This section follows a search through 14 crystals of space group P4mm for a net spin moment per atom of 1.361 μB, with a tolerance of 0.060 μB, where each candidate was calculated in turn with PBE in GPAW 26.7.0. Each structure entered these calculations after a prior relaxation with PBEsol.

The following table gathers the density of states near the Fermi level of the candidates, taken from earlier calculations.

```
candidate   DOS within 0.2 eV of the Fermi level (states/eV per atom)
Mn2Au2SbAs                                                       0.51
CoCuAg2                                                          0.80
BaYFeCuO5                                                        0.23
Co3Ni3Cu2                                                        1.12
VCdO3                                                            0.47
Mn3Se2                                                           0.72
Fe2Co3Pd3                                                        0.76
Co3Ni3Pt2                                                        1.13
Mn2Cu2SbAs                                                       0.36
PtRuSiGe                                                         0.56
Fe2Co3Pt3                                                        0.78
Fe2Co3Ni3                                                        0.78
MnFeCo3Ni3                                                       1.18
CoAg                                                             0.93
```

For crystals of space group P4mm, previous results indicate that the net spin moment per atom is mostly larger when the density of states near the Fermi level is higher, and the search made use of this. For Mn3Se2, the first candidate, the calculated net spin moment per atom is 1.155 μB. To raise the value, the search moves to a higher density of states near the Fermi level and takes CoCuAg2 (0.80 states/eV per atom), which gives 0.411 μB. With CoCuAg2, the value moves away from the target rather than toward it, so the density of states near the Fermi level cannot be the whole story. The search therefore continues. Since the result lies below the target, the next candidate has a higher density of states near the Fermi level. It is MnFeCo3Ni3, at 1.18 states/eV per atom, and it gives 1.320 μB. After three runs, MnFeCo3Ni3 is found to meet the target of 1.361 μB, with 1.320 μB.